**Choosing the share of Zn replaced by Cd at which ZnS (zinc blende) attains a required maximum zone-centre vibration frequency**

We want the share of Zn replaced by Cd at which ZnS (zinc blende) has a maximum zone-centre vibration frequency of 303.3 cm⁻¹, within 2.0 cm⁻¹. To find it, runs are made with PET-OMAD-S in UPET 0.3.1. Calculations can be run only at the following settings: 0, 25, 50, 75 and 100 %.

We begin at 0 %, which gives 320.4 cm⁻¹. With the first setting already at the limit of the range and its result too high, every remaining candidate lies on one side. Next in line is 25 %, with a result of 318.2 cm⁻¹. The last step helped but did not reach the target. The next run, further along at 50 %, gives 303.7 cm⁻¹. Since this is close enough to 303.3 cm⁻¹, the search ends at this point.